At which share of Te replaced by S does MgTe (wurtzite) reach a volume per atom of 27.907 Å³, within 0.600 Å³? We answer that by running PET-MAD-S 1.6 calculations in UPET. The runs are limited to 0, 25, 50, 75 and 100 %, with nothing in between.

First try: 0 %, which gives 33.817 Å³.

Too high on the first try, and that was at the end of the range, so there is nothing further in that direction. We go to 25 %, which comes out at 30.602 Å³.

From a straight line through the last two runs, the target should be around 46 %. We run at 50 %, the nearest available setting, and get 27.737 Å³.

That's within the tolerance of the target, so we can stop here.